Among 14 crystals with the zinc-blende structure, a crystal with an elastic constant C12 of 37.58 GPa within 2.00 GPa is sought. The elastic constant C12 is calculated for one candidate at a time, with PET-OMat-S in UPET.

Values of mean nearest-neighbour distance from earlier calculations are available for all candidates. They are given below.

| candidate | mean nearest-neighbour distance (Å) |
|---|---|
| SiGe | 2.42 |
| WC | 2.04 |
| BAs | 2.09 |
| AlP | 2.38 |
| CuI | 2.62 |
| InP | 2.58 |
| AlAs | 2.48 |
| GeSn | 2.69 |
| TaGe | 2.53 |
| ZnTe | 2.68 |
| HgTe | 2.89 |
| BP | 1.97 |
| SiSn | 2.63 |
| AgI | 2.87 |

Earlier results for crystals with the zinc-blende structure show that those with a larger mean nearest-neighbour distance mostly have a lower elastic constant C12. For crystals with the zinc-blende structure, this is used to guide the choice.

1. The first candidate is BAs, with a calculated elastic constant C12 of 62.65 GPa.
2. With the result too high, SiGe is calculated next, as its mean nearest-neighbour distance of 2.42 Å is larger. The value obtained is 46.11 GPa.
3. A straight-line estimate through the last two results gives a mean nearest-neighbour distance of about 2.59 Å. The nearest remaining candidate, InP at 2.58 Å, yields 44.82 GPa.
4. As the last value lies above the target, CuI, with a larger mean nearest-neighbour distance of 2.62 Å, follows. It yields 36.47 GPa.

This result is close enough to 37.58 GPa, and the crystal is taken as the one sought. In total, four runs were made.